For Zr4ZnPt (C2/m), the thickness of a film with (100) faces is adjusted until the density of states near the Fermi level comes to 1.27 states/eV per atom, within 0.02 states/eV per atom. The density of states near the Fermi level is calculated with r2SCAN in VASP 6.6.1. The structures used here come from an earlier relaxation with PBEsol. Runs are available only at 5.4, 10.9, 16.3 and 21.7 Å.

The search starts at 16.3 Å. The result is 1.01 states/eV per atom. The value falls short of the target. With only one run the direction is unclear. At 10.9 Å, the second run gives 1.09 states/eV per atom. The direction was right, and the step was too small. At 5.4 Å, further on, the result is 1.28 states/eV per atom. The target of 1.27 states/eV per atom is reached within the tolerance. The search ends here after three runs.